Which biaxial strain in the (001) plane gives Al (fcc) the wanted c-axis Drude plasma energy

The c-axis Drude plasma energy of Al (fcc) should come to 12.37 eV, within 0.02 eV. The question is which biaxial strain in the (001) plane achieves this, and PBEsol calculations in the unnamed plane-wave code settle it. Runs were possible at a fixed set of values, namely -1.5, -0.75, +0.75 and +1.5 %.

We start at +1.5 %. The result is 12.28 eV.
The first run sat at one end of the range of settings, and its result came out too low. That leaves settings on one side only. The next run, at +0.75 %, gives 12.36 eV.
The value falls within the tolerance. With two runs, the search is complete.